Pressure as a control on the volume per atom of Zr2HfTiSi4 (Pmm2)

The aim here is to find the pressure at which Zr2HfTiSi4 (Pmm2) attains a volume per atom of 15.54 Å³, to within 0.08 Å³. The volume per atom is computed with r2SCAN in VASP 6.6.1. Calculations are available only at the following settings: 0, 3, 6 and 12 GPa.

Starting at 0 GPa, the result is 17.24 Å³. The current value is too high, and the physics offers a clear guide here: pressure lowers the volume per atom. Following this, the search turns to 6 GPa, where the value is 16.44 Å³. Fitting a straight line to the last two results gives an estimate of about 12.8 GPa. The nearest available choice is 12 GPa, where the calculation returns 15.59 Å³. That result is close enough to the target, so no further runs are needed. In total the search took three runs.